This entry identifies which of 14 crystals of four elements has an effective electron mass of 0.570 mₑ, within 0.040 mₑ. It calculates the effective electron mass for one candidate at a time with PBEsol in the unnamed code.

Each candidate already has a calculated band gap from earlier work, listed here:

| candidate | band gap (eV) |
|---|---|
| LiTaCu2S4 (P-42m) | 1.9 |
| ZnSnAsP (I2_12_12_1) | 0.3 |
| Al2Ga4P3N3 (C222) | 0.9 |
| Mg2Cd2Se3S (Cm) | 1.4 |
| HfTi2SiO8 (Pm) | 1.8 |
| Ti2SiGeO8 (Immm) | 1.2 |
| Li2BiAsO6 (R3) | 1.7 |
| Ba2CaSn3O9 (Cmmm) | 1.1 |
| LaScAl2O6 (P2_1/c) | 3.5 |
| ZnBe2Cd3Se6 (P1) | 1.3 |
| AlAg2BS4 (I-4) | 2.0 |
| KLiTa2O6 (Fm-3m) | 2.2 |
| Al5InAs3P3 (Pm) | 1.2 |
| Ti2Si3SnO12 (P1) | 3.7 |

For crystals of four elements, earlier results link a larger band gap to a larger effective electron mass in most cases. The choice of the next candidate follows this trend.

Starting with Ti2Si3SnO12, the search obtains 1.294 mₑ. The result exceeds the target. The search moves to a smaller band gap and takes AlAg2BS4 (2.0 eV), which gives 0.227 mₑ. A linear estimate from the last two results places the target near a band gap of 2.5 eV. The closest candidate left is KLiTa2O6, at 2.2 eV, which yields 0.391 mₑ. Too low. A candidate with a larger band gap follows, namely LaScAl2O6 at 3.5 eV, and yields 0.570 mₑ. With this match, the search concludes after four runs.